Finding the biaxial strain in the (0001) plane at which Si3N4 (P6_3/m) reaches a given maximum zone-centre phonon frequency without LO shift

The task is to determine at which biaxial strain in the (0001) plane the maximum zone-centre phonon frequency without LO shift of Si3N4 (P6_3/m) comes to 1082 cm⁻¹ within 6 cm⁻¹. Each run is a non-SCC DFTB calculation in DFTB+. The setting cannot be varied freely here, because results can be obtained at -2.4, -1.2, 0, +1.2 and +2.4 % and at no other values.

A first calculation at +1.2 % yields 1100 cm⁻¹. This is too high, and a single run does not tell us which way to go, so we make a second run at 0 %. It gives 1150 cm⁻¹.

The last step went the wrong way, so we try +2.4 %, on the other side. This gives 1072 cm⁻¹. The target of 1082 cm⁻¹ falls between the results for +1.2 % and +2.4 %, two neighbouring settings, and neither of these results lies within the tolerance. The nearer is +2.4 %, at 1072 cm⁻¹. If the result changed linearly between the two settings, the target would be reached at about +2.0 %.